### The surface energy of films with (001) faces that contain tin: looking for a match

Among 13 films with (001) faces that contain tin, we are looking for one whose surface energy is 0.654 J/m², to within 0.030 J/m². Each candidate is calculated in turn with PBEsol in the unnamed code. The table below gives the mean nearest-neighbour distance for each candidate, taken from earlier calculations.

| candidate | crystal structure | film | mean nearest-neighbour distance (Å) |
|---|---|---|---|
| SnBi(001) | Cmce | 6.5 Å | 3.022 |
| PtSn4(001) | Ccce | 6.4 Å | 2.644 |
| Ti2GeSnO8(001) | Immm | 9.8 Å | 1.889 |
| IrSnSe(001) | P2_1/c | 8.9 Å | 2.470 |
| Ni3Sn2Sb2(001) | C2/m | 15.3 Å | 2.555 |
| SnSe(001) | rock salt | 17.8 Å | 2.797 |
| AuSn4(001) | Ccce | 9.8 Å | 2.775 |
| ZnSnO3(001) | C2/m | 5.9 Å | 1.930 |
| AuSn2Sb2(001) | C2/c | 9.8 Å | 2.759 |
| AuSn2(001) | Pbca | 17.7 Å | 2.719 |
| Ge2SnO6(001) | C2/c | 5.3 Å | 1.787 |
| AuSnSb(001) | P2_13 | 10.0 Å | 2.692 |
| CuAgSn(001) | I4/mmm | 6.6 Å | 2.766 |

Among films with (001) faces that contain tin, a larger mean nearest-neighbour distance usually goes with a lower surface energy, according to earlier results. This helps us decide which candidate to try next.

1. The first candidate is SnSe(001), and its surface energy comes out at 0.225 J/m².
2. The result is below the target. We therefore move to a smaller mean nearest-neighbour distance and try ZnSnO3(001) (1.930 Å), which gives 0.728 J/m².
3. The result is above the target. We therefore move to a larger mean nearest-neighbour distance and try IrSnSe(001) (2.470 Å), which gives 1.116 J/m².
4. With IrSnSe(001) we ended up further from the target, contrary to the rule of thumb. Clearly mean nearest-neighbour distance does not decide everything, and we continue. We are too high, which points to a crystal with a larger mean nearest-neighbour distance. With 2.775 Å, AuSn4(001) fits, and it gives 0.584 J/m².
5. A straight line through the last two results puts the target at a mean nearest-neighbour distance of about 2.735 Å. Of the candidates left, AuSn2(001) comes nearest (2.719 Å), and it gives 0.648 J/m².

This is the crystal that meets the target, found after five runs.